### Tuning the density of states near the Fermi level of TiTa2C3 (Immm) by thickness of a film with (001) faces

The aim is to find the thickness of a film with (001) faces at which TiTa2C3 (Immm) has a density of states near the Fermi level of 0.326 states/eV per atom, within 0.008 states/eV per atom. Method: r2SCAN in VASP. Runs are possible only at the following settings: 4.7, 9.3, 14 and 18.7 Å.

The first run, at 18.7 Å, gives 0.302 states/eV per atom. Starting at the extreme setting left a value that is too low. Every remaining setting lies on one side. The next run uses 14 Å and gives 0.303 states/eV per atom.

The last step moved toward the target but fell short. A run further on, at 9.3 Å, gives 0.322 states/eV per atom. This is within the tolerance of the target, so the search ends.

The runs, in the order in which they were carried out, are as follows.

```
thickness (Å)  DOS within 0.2 eV of the Fermi level (states/eV per atom)
18.7                                                               0.302
14                                                                 0.303
9.3                                                                0.322
```